# Setting the density of Ga2SbAs (P-4m2) through the biaxial strain in the (110) plane

For Ga2SbAs (P-4m2), a density of 5.54 g/cm³ is wanted, within 0.01 g/cm³. The biaxial strain in the (110) plane that gives it is found from SCAN calculations in VASP 6.6.1. Runs are possible only at -1.6, -0.8, 0, +0.8 and +1.6 %.

First, +0.8 % is tried. It gives 5.37 g/cm³. The present value is too low. The side to search is set by a known relation: stretching a crystal usually lowers its density. Accordingly 0 % is used. It yields 5.42 g/cm³. The target is placed at about −1.92 % by a straight line through the last two runs. The run at −1.6 %, the nearest setting, gives 5.54 g/cm³. The tolerance is met, so no further runs are needed.